Which of 13 crystals of two elements has a band gap of 1.067 eV, within 0.050 eV, is determined by calculating the band gap of one candidate at a time with mBJ+SOC in VASP. Geometries were taken from a prior relaxation with PBEsol. For each candidate, the mean atomic mass is known in advance. The values are as follows.

```
candidate    structure  mean atomic mass (u)
GaAs       zinc blende                    72
InSb       zinc blende                   118
Li3Sb         P6_3/mmc                    36
PbS          rock salt                   120
ZnTe       zinc blende                    96
PbSe         rock salt                   143
SnS        zinc blende                    75
Ba3Si2        P4_32_12                    94
AlSb       zinc blende                    74
SnS           wurtzite                    75
Ba3Ge2        P4_32_12                   111
Li3P          P6_3/mmc                    13
SnS               Pnma                    75
```

Earlier results show that for crystals of two elements the band gap is mostly smaller when the mean atomic mass is higher. The choice of candidates follows this trend.

The first calculation, for GaAs, gives 1.347 eV. As the result lies above the target, Ba3Si2 is chosen next for its higher mean atomic mass of 94 u. It yields 0.617 eV. This is below the target, so a crystal with a lower mean atomic mass is taken next: AlSb, with a mean atomic mass of 74 u. It gives 1.547 eV. The result is too high. The next candidate therefore has a higher mean atomic mass: SnS (wurtzite), at 75 u, which gives 1.057 eV. The value is within the tolerance of the target, so this is the crystal that was looked for, and four runs were needed.